## NbMoN2 (P3m1): the pressure for a given lattice parameter a

This search looks for the pressure that gives NbMoN2 (P3m1) a lattice parameter a of 3.1044 Å ± 0.0020 Å. The runs are made with MACE-MPA-0 in MACE. Runs are possible only at 0, 2, 4 and 8 GPa.

At 0 GPa, the first calculation gives 3.1118 Å.
So far the value is too high. It is known that pressure usually shortens the lattice parameters. This points to 4 GPa as the next setting. The result is 3.0879 Å.
Joined by a straight line, the last two runs reach the target at about 1.2 GPa. So the next run is at 2 GPa, the nearest setting available. It gives 3.0997 Å.
The settings 0 GPa and 2 GPa are neighbours. The target 3.1044 Å lies between their results. Neither result is within the tolerance. The closest is 2 GPa, with 3.0997 Å. A straight line between the two results reaches 3.1044 Å at about 1.2 GPa.